## Pressure needed for a given mean nearest-neighbour distance in Zn5Sn (R32)

The aim is to find the pressure at which Zn5Sn (R32) has a mean nearest-neighbour distance of 2.60 Å, within 0.01 Å. Method: PBE in VASP. The search is limited to 0, 5, 10 and 15 GPa, as runs at other settings are not possible.

A run at 0 GPa yields 2.68 Å.

So far the result is too high. Because pressure usually brings the atoms closer together, the search moves to 5 GPa, which gives 2.63 Å.

The last two results, joined by a straight line, hit the target at about 8.0 GPa. A run at 10 GPa, the nearest setting, gives 2.60 Å.

Close enough to the target. Search finished after three runs.